For 13 crystals that contain lanthanum, the task is to find one whose density of states near the Fermi level equals 1.09 states/eV per atom within 0.05 states/eV per atom, by calculating the density of states near the Fermi level of single candidates in CP2K with LDA. All structures were relaxed beforehand with r2SCAN, and these geometries were kept for the present calculations. The candidates and their previously known mean atomic masses are as follows.

```
candidate  structure  mean atomic mass (u)
LaFeO3          R-3c                 48.55
LaCo2Ge2      I4/mmm                 80.41
La2NiSnO6     P4/mmm                 55.12
RbLaV2O6       Fm-3m                 42.23
La2CuO4       I4/mmm                 57.91
La2NiO4       I4/mmm                 57.22
La2Hg       P6_3/mmc                159.47
LaNiSi2         Cmcm                 63.44
La2InNi2      P4/mbm                102.01
LaNi5         P6/mmm                 72.06
KLaAs           Imm2                 84.31
La2Tl       P6_3/mmc                160.73
LaMgNi4        F-43m                 66.33
```

Earlier results for crystals that contain lanthanum show that those with a higher mean atomic mass mostly have a higher density of states near the Fermi level. This is used to guide the choice of candidates.

1. Starting with LaMgNi4, a value of 0.97 states/eV per atom was obtained.
2. Being below the target, the result points to a higher mean atomic mass. For LaNi5 (mean atomic mass 72.06 u), the calculation gave 1.06 states/eV per atom.

With this result inside the tolerance, the search among the crystals was concluded after two runs.